### Picking a crystal by its electron affinity from sheets that contain selenium

In this exercise I search 15 sheets that contain selenium for an electron affinity of 5.776 eV, within 0.070 eV, calculating one candidate at a time with LAK in VASP 6.6.1. Before these calculations, I relaxed the crystal structures with a different method, PBE+D3(BJ). Earlier calculations give the band gap for each candidate, as listed here.

```
candidate,form,band gap (eV)
Sb4Se5S,2 layers,1.254
GeSeS,2 layers,0.361
SnSe2,2 layers,1.251
WSe2,3 layers,1.291
MoSe2,2 layers,1.303
Bi2Te2Se,3 layers,0.696
WMoSe4,2 layers,1.361
Mo2SeS3,2 layers,1.424
HfSe2,single layer,1.053
ZrHfSe2S2,2 layers,1.047
ZrHfSeS3,2 layers,1.255
ZrSeS,4 layers,0.936
GeSn2Se6,3 layers,0.887
ZrSn3Se8,2 layers,0.763
Bi2TeSe2,"parallel, Se over Bi",1.367
```

In earlier results for sheets that contain selenium, the band gap and the electron affinity mostly move in opposite directions: a larger band gap usually means a smaller electron affinity. I let this guide the search.

The first candidate is ZrHfSeS3, and its electron affinity comes out as 5.170 eV.

Since the value is too low, I move to ZrSeS, whose band gap is smaller at 0.936 eV. The result is 5.217 eV.

The result is below the target. I therefore choose Bi2Te2Se, with a smaller band gap of 0.696 eV, and get 4.250 eV.

The result for Bi2Te2Se moved away from the target, against the rule of thumb, so band gap is not all that counts. I continue the search. Since the value is too low, I move to GeSeS, whose band gap is smaller at 0.361 eV. The result is 5.788 eV.

That fits 5.776 eV within the tolerance, and the search ends after four runs.